We are given 10 crystals of space group R3. We look for one whose maximum zone-centre phonon frequency without LO shift equals 742.95 cm⁻¹ to within 10.00 cm⁻¹. Each candidate is calculated separately with MACE-MPA-0 in MACE 0.3.16. The following table lists the mean atomic mass of each candidate, which is known beforehand.

```
candidate,mean atomic mass (u)
NiPbBi2O6,77.98
LuAl3O6,35.19
MgGeSn2O6,43.03
CdCuSn2O6,50.94
Li2TaOsS6,57.74
Na2NbBiO6,44.39
La4Y2O9,58.50
NaLiNb2O6,31.17
Ti2AlCuO6,28.23
La5YO9,61.83
```

We can use a trend found in earlier results for crystals of space group R3. In these crystals, the maximum zone-centre phonon frequency without LO shift is mostly lower where the mean atomic mass is higher. That guides our choice. The search begins with La5YO9, which gives 488.40 cm⁻¹. The last result lies below the target. We pick NaLiNb2O6, since its mean atomic mass of 31.17 u is lower. Its result is 871.00 cm⁻¹. A straight line through the last two results puts the target at a mean atomic mass of about 41.43 u. Of the remaining crystals, MgGeSn2O6 comes nearest, with 43.03 u. It gives 598.18 cm⁻¹. A linear estimate from the last two results suggests a mean atomic mass of about 36.74 u. Among those left, LuAl3O6 is nearest, at 35.19 u. Its result is 712.89 cm⁻¹. Consider the range that the search rule and the earlier results allow. The wanted mean atomic mass lies between 31.17 u and 35.19 u. We check the untried candidates against this range. None of them falls inside it. The best result remains 712.89 cm⁻¹, obtained for LuAl3O6.